Setting the mean nearest-neighbour distance of NiCu5 (C2/m) with the thickness of a film with (010) faces: a worked example

Which thickness of a film with (010) faces gives NiCu5 (C2/m) a mean nearest-neighbour distance of 2.4564 Å? We accept any result within 0.0020 Å. To find out, we run PET-OMat-S calculations in UPET. Only the following settings can be chosen for a run: 3.8, 7.5, 11.3 and 15.1 Å.

At 7.5 Å, the first calculation yields 2.4788 Å. The target is lower than this. With only one run, the direction is unknown. So we also calculate at 11.3 Å, which yields 2.4941 Å. The direction was wrong. We switch to 3.8 Å, on the other side. This yields 2.4566 Å. The target is reached at 3.8 Å. The calculated value there is 2.4566 Å. We used three runs in total.

The next table repeats each run from the steps above. The rows follow the order of the runs.

```
thickness (Å)  mean nearest-neighbour distance (Å)
7.5                                         2.4788
11.3                                        2.4941
3.8                                         2.4566
```